**Candidates for a given minimum direct gap from crystals of space group Imm2**

We look for a crystal among 12 crystals of space group Imm2 whose minimum direct gap is 2.421 eV, to within 0.100 eV. Each candidate is calculated in turn, using LDA in GPAW. The crystal structures were relaxed beforehand with PBEsol.

For every candidate, the mean atomic mass is known in advance. It is listed below.

```
candidate	mean atomic mass (u)
AlGa2Sb3	88.6
MgZn2SeS2	49.7
CsRbTl2BrCl5	88.4
Al2GaSb3	81.5
Al3BiAs2	73.3
Ga3SbP2	65.5
SiGeO4	27.5
SrHfAl2O6	41.6
YScAlN3	33.8
Nb2Sn2Pb4O13	69.5
Al2GaP3	36.1
SrSc2HfO6	45.2
```

For crystals of space group Imm2, earlier results link the mean atomic mass and the minimum direct gap. Where the mean atomic mass is higher, the minimum direct gap is mostly smaller. This guides the selection. The search begins with CsRbTl2BrCl5, which gives a minimum direct gap of 1.297 eV. The target is higher than this result. A candidate with a lower mean atomic mass is therefore chosen. Nb2Sn2Pb4O13, at 69.5 u, gives 1.833 eV. A straight line through the last two results puts the target at a mean atomic mass of about 48.8 u. Of the crystals left, MgZn2SeS2 comes nearest with 49.7 u, and it gives 1.857 eV. The value is below the target. The next candidate needs a lower mean atomic mass. SrHfAl2O6 has 41.6 u and gives 3.941 eV. From a linear estimate through the last two points, the target lies at a mean atomic mass of about 47.5 u. SrSc2HfO6, at 45.2 u, comes closest and returns 3.817 eV. The search does not find the wanted crystal. Its mean atomic mass is expected between 45.2 u and 49.7 u, according to the results and the guiding rule. No untried candidate has a mean atomic mass in that interval. The best result so far belongs to MgZn2SeS2, with 1.857 eV. This conclusion rests on five runs in total.